# Finding a crystal with a chosen minimum direct gap among crystals that contain silicon

Here we search among 15 crystals that contain silicon for a minimum direct gap of 3.887 eV. A result within 0.200 eV counts as a match. We calculate the candidates one after another with PBEsol in Quantum ESPRESSO. The following table gives one value per candidate: its formation energy, as found in earlier calculations.

| candidate | structure | formation energy (eV/atom) |
|---|---|---|
| NbCoSi | half-Heusler | -0.6849 |
| MgSiO3 | Pnma | -2.7633 |
| Ru2Si3 | P-4c2 | -0.6718 |
| SnSiO4 | Pmmm | -2.0352 |
| CsKSiF6 | F-43m | -3.1860 |
| SnSiO4 | Pnc2 | -2.1463 |
| CdSiCS | P3m1 | 0.0493 |
| Hf3SiO8 | P2/m | -3.3014 |
| Zr3Si3N8 | R3 | -1.2449 |
| HfSi2N4 | P2_1/m | -1.2717 |
| Si5SnC6 | P3m1 | -0.0037 |
| BaSi6N8 | Imm2 | -1.2796 |
| GaSiO3 | P-31m | -2.3684 |
| Hf2SiSnO8 | Imm2 | -2.7986 |
| Zr3SiO8 | P-43m | -3.3603 |

When we choose among the candidates, a pattern from earlier results helps. In crystals that contain silicon, those with a higher formation energy mostly have a smaller minimum direct gap.

The first candidate is CdSiCS. Its minimum direct gap comes out as 0.762 eV. Too low, so next comes SnSiO4 (Pmmm) with a lower formation energy of -2.0352 eV/atom, giving 1.752 eV. Too low. So the next pick has a lower formation energy. Zr3SiO8, with -3.3603 eV/atom, gives 3.988 eV. This falls within the tolerance, so the search is complete after three runs, and this crystal is our answer.